The aim is to find, among 8 crystals that contain zinc, one with a mean nearest-neighbour distance of 2.7101 Å within 0.0100 Å. Candidates are calculated one by one using PBE in VASP.

For all candidates, the mean atomic mass is available in advance:

```
candidate     structure  mean atomic mass (u)
ZnSiTe3             R3c                    95
Zn2SeS           P6_3mc                    60
MgZnCd8Se10          Pm                    89
Zn3CdTeSe3         Pmm2                    84
ZnCdSeS      I2_12_12_1                    72
Zr2V3Zn            R-3m                    67
ZnGeO3             Ibam                    37
Zr4ZnAlC2         P-6m2                    60
```

Among crystals that contain zinc, a higher mean atomic mass has mostly gone with a larger mean nearest-neighbour distance in earlier results. The search uses this to decide which candidate to try.

The search starts with Zr4ZnAlC2. Its mean nearest-neighbour distance comes out at 2.4842 Å. The last result is short of the target, so the search moves to ZnCdSeS, which has a higher mean atomic mass (72 u). It returns 2.4559 Å. The rule of thumb fails for ZnCdSeS, whose result lies further from the target. The mean atomic mass alone does not decide the outcome, and the search carries on. As the value falls short of the target, a crystal with a higher mean atomic mass is chosen next. This is Zn3CdTeSe3, at 84 u, and the result is 2.5481 Å. Too low. The next choice is ZnSiTe3, whose mean atomic mass of 95 u is higher, and it yields 2.7120 Å. That matches the target within the tolerance, and the search stops.